Which thickness of a film with (11-20) faces gives the wanted surface energy for CdGeN2 (R3m)

Target: a surface energy of 0.53 J/m² for CdGeN2 (R3m), within 0.01 J/m². The setting to vary is the thickness of a film with (11-20) faces. All runs use SevenNet-l3i5 in SevenNet 0.13.0. Only 5, 6.7, 8.4 and 10 Å can be used. Other settings are not available for runs.

First run: at 10 Å, the value is 0.46 J/m².

Run one sat at the edge of the available settings. It came out too low. The remaining candidates all lie on one side. Next is 8.4 Å. Its value is 0.53 J/m². That is close enough to 0.53 J/m². No further runs are needed.